A screen of crystals that contain gallium for a chosen band gap

Which of 12 crystals that contain gallium has a band gap of 2.3 eV, within 0.1 eV? We calculate the band gap with BLYP in SIESTA 5.4.2, one candidate at a time.

The mean atomic mass is already known for each candidate. The table lists it.

```
candidate               mean atomic mass (u)
AlGa2In3Cu6O12 (P-31m)                 45.17
Nb3Ga (Pm-3n)                          87.11
GaN (zinc blende)                      41.87
YAl2Ga4InN8 (Cm)                       40.54
ScAl2GaN4 (Pm)                         28.08
V3Ga (Pm-3n)                           55.64
Ga4GeO8 (C2/m)                         36.89
YAl2GaN4 (Pm)                          33.58
GaAl3N4 (P-4m2)                        25.84
GaInO3 (R-3)                           46.51
ScGaN2 (P3m1)                          35.67
GaInCu2O4 (P-3m1)                      46.95
```

In crystals that contain gallium, mean atomic mass and band gap mostly move in opposite directions: a higher mean atomic mass goes with a smaller band gap. Earlier results show this, and we use it here.

The first candidate is GaInCu2O4. Its band gap comes out at 0.2 eV.

This is too low. So the next crystal should have a lower mean atomic mass. We take GaAl3N4, with mean atomic mass 25.84 u. It gives 3.3 eV.

A straight line through the last two results reaches the target at a mean atomic mass near 32.65 u. The closest candidate still left is YAl2GaN4 (33.58 u), which gives 2.1 eV.

Since the result is too low, we choose a crystal with a lower mean atomic mass. This is ScAl2GaN4, at 28.08 u. Its result is 3.1 eV.

The search ends here without a match. The results so far and the search rule place the wanted mean atomic mass between 28.08 u and 33.58 u. No untried candidate falls in that range. The closest result is that of YAl2GaN4, at 2.1 eV.